Using PBE+D3(BJ) in VASP 6.6.1, I looked for the biaxial strain in the (001) plane at which the volume per atom of MgSn5O6 (P4mm) equals 17.492 Å³ to within 0.020 Å³. Only the following settings could be computed: -0.8, 0, +0.8 and +1.6 %.

My first run, at 0 %, gives 17.347 Å³. So far the value was too low. It is well established that stretching a crystal usually gives it more volume, so the next setting to try was +1.6 %, and it gave 17.599 Å³.

The linear estimate from the last two runs is about +0.92 %. The nearest setting I can use is +0.8 %, which gives 17.480 Å³. That is close enough to the target of 17.492 Å³, so the search ends after three runs.